## A crystal with the wanted effective electron mass among crystals that contain indium

Target: an effective electron mass of 0.17 mₑ, within 0.01 mₑ, for one of 10 crystals that contain indium. Calculations are done one at a time with AM05 in Quantum ESPRESSO 7.5. Relaxation of the structures was done separately, with PBEsol, before the runs listed here.

From previous calculations, the minimum direct gap of each candidate is listed below.

```
candidate  structure  minimum direct gap (eV)
In4AsP3           Cm                      0.3
AlInAsP          R3m                      0.8
Al2GaInO6         R3                      3.3
Sc2AlInN4      P-4m2                      1.8
ScInO3           R3c                      2.8
Al2GaInN4      P-42m                      1.9
AlInS3      P6_3/mmc                      1.2
GaInO3           R3c                      1.7
Y2GaInO6          R3                      3.0
YAl2InO6         R32                      2.3
```

Earlier results for crystals that contain indium show that those with a larger minimum direct gap mostly have a larger effective electron mass. This guides the choice.

Starting with ScInO3, the effective electron mass comes out at 0.39 mₑ. To bring the value down, AlInS3 is chosen (minimum direct gap 1.2 eV, smaller). Result: 0.15 mₑ. The result lies below the target. The next candidate therefore has a larger minimum direct gap: GaInO3, at 1.7 eV, which gives 0.18 mₑ. Search ends at GaInO3, which gives 0.18 mₑ.